## Pressure required for a target change in volume per atom in LuAl2BiO6 (P4/mmm)

For LuAl2BiO6 (P4/mmm), the pressure giving a change in volume per atom of -2.297 %, within 0.200 %, is located through PBE calculations in VASP 6.6.1. The available settings are limited to 2.5, 5, 7.5 and 10 GPa. No other values can be run.

A first calculation at 10 GPa yields -4.490 %.

The opening run at the end of the available range fell short of the target. With one side excluded, 7.5 GPa is tried next. It gives -3.466 %.

A straight-line estimate gives about 4.6 GPa. The nearest setting, 5 GPa, yields -2.379 %.

The result lies within the tolerance, and no further runs are needed.